**The energy of the first bright exciton of BeO (P4_2/mnm) as a function of biaxial strain in the (110) plane, and where it hits the target**

We look for the biaxial strain in the (110) plane that brings the energy of the first bright exciton of BeO (P4_2/mnm) to 7.6 eV, within 0.1 eV, calculating each setting with HSE06+BSE in VASP. Before these calculations, the structures were relaxed with r2SCAN. The settings available for the runs are 0, +1.5, +3 and +4.5 %, and no others.

We start at 0 % and get 8.6 eV. The value from the first run, made at the extreme setting, is too high. With only one direction left, we take +3 % next. The result is 7.9 eV. A linear estimate based on the last two runs gives +4.3 %. Next is +4.5 %, the closest available setting, with a result of 7.6 eV. This meets the target of 7.6 eV within the tolerance. The search is complete.

Below is the full list of runs, kept in the order in which they were done.

```
strain (%)  first bright exciton (eV)
0                                 8.6
3                                 7.9
4.5                               7.6
```